We want the strain along [0001] under uniaxial stress at which Tl (hcp) has a volume per atom of 31.598 Å³, to within 0.010 Å³. To find it we run optB88-vdW in SIESTA 5.4.2 at several settings. Calculations can be done at -1, -0.5, 0, +0.5 and +1 %, and at no other setting.

Starting point: 0 %, which gives 31.474 Å³. The current result is too low. It helps to recall that stretching a crystal usually gives it more volume. Following that, we moved to +0.5 %, with a result of 31.538 Å³. Drawing a straight line through the last two points puts the target near +0.97 %. So we go to +1 %, which gives 31.601 Å³. This is within the tolerance, and the search is complete after three runs.